Task: find which of 13 crystals that contain mercury had a minimum direct gap of 1.56 eV, within 0.05 eV. The minimum direct gap was calculated with PBEsol in GPAW 26.7.0, one candidate at a time. Geometry: relaxed with PBE prior to the calculations recorded here. Known beforehand, the mean atomic mass of each candidate is listed below.

| candidate | mean atomic mass (u) |
|---|---|
| CdHgS2 (C2) | 94 |
| Mg2Cd2HgTe5 (P3m1) | 111 |
| In2HgS4 (P-42m) | 80 |
| ZnGa4HgS8 (C2) | 57 |
| Cu2HgSiS4 (I-4) | 61 |
| Be2CdHgTe4 (P3m1) | 105 |
| Zn3HgTe4 (P3m1) | 113 |
| CdHg5Te6 (C2) | 157 |
| Cd5HgTe6 (P3m1) | 127 |
| ZrHgB2O6 (R-3) | 41 |
| Ga2HgS4 (P-42m) | 67 |
| Zn2CdHgS4 (P3m1) | 72 |
| ZnHgPb6Te8 (P2/m) | 158 |

Guide for the choice: in earlier results for crystals that contain mercury, those with a higher mean atomic mass mostly had a smaller minimum direct gap. The first crystal calculated was Be2CdHgTe4, with a result of 0.66 eV. Since the value was too low, the next candidate needed a lower mean atomic mass. Cu2HgSiS4, at 61 u, was run and gave 0.53 eV. For Cu2HgSiS4, the result moved away from the target, against the expected trend. The mean atomic mass alone did not settle it. The search was continued. Since the value was too low, the next candidate needed a lower mean atomic mass. ZrHgB2O6, at 41 u, was run and gave 3.04 eV. Linear estimate from the last two results: target at a mean atomic mass of about 53 u. Closest remaining candidate was ZnGa4HgS8 (57 u). Result: 1.54 eV. That matched the target of 1.56 eV within the tolerance, and the search among crystals stopped here.